The aim was to find the pressure at which the volume per atom of ZrHfN2 (P4/mmm) reached 11.86 Å³, within 0.02 Å³. This was determined by calculations with SevenNet-0 in SevenNet. Calculations could be carried out only at 0, 3, 6 and 9 GPa.

The first run, at 0 GPa, gave 12.00 Å³. The result up to this point was too high. Because pressure lowers the volume per atom, the setting was changed to 6 GPa. This gave 11.74 Å³. A linear estimate from the last two runs gave about 3.2 GPa, and the calculation was therefore made at 3 GPa, the nearest setting, yielding 11.87 Å³. This lay within the tolerance, and no further settings were tried.